## Screening crystals of the Cu3Au type that contain hafnium for a set density

Among 13 crystals of the Cu3Au type that contain hafnium, we search for one with a density of 9.7 g/cm³, within 0.4 g/cm³, calculating each candidate in turn with PBE in VASP 6.6.1. The following table gives the known mean atomic mass of each candidate.

```
candidate,mean atomic mass (u)
Cs3Hf,144.31
HfRe3,184.28
Hf3Cu,149.75
HfO3,56.62
Hf3Ti,145.83
HfOs3,187.29
Hf3H,134.12
HfIr3,188.79
KHf3,143.64
Hf3F,138.62
LaHf3,168.59
HfC3,53.63
HfB3,52.73
```

Earlier results for crystals of the Cu3Au type that contain hafnium show that those with a higher mean atomic mass mostly have a higher density as well. This trend guides the choice of candidates. We begin with HfRe3, which gives 18.7 g/cm³. To bring the value down, we try HfO3, with a mean atomic mass of 56.62 u, which is lower. It returns 10.4 g/cm³. That is too high, so we pick a crystal with a lower mean atomic mass: HfB3, with 52.73 u. It gives 8.9 g/cm³. Since the value lies below the target, we choose HfC3 for its higher mean atomic mass, 53.63 u. Its result is 9.3 g/cm³. This crystal fits the target, and the search finishes after four runs.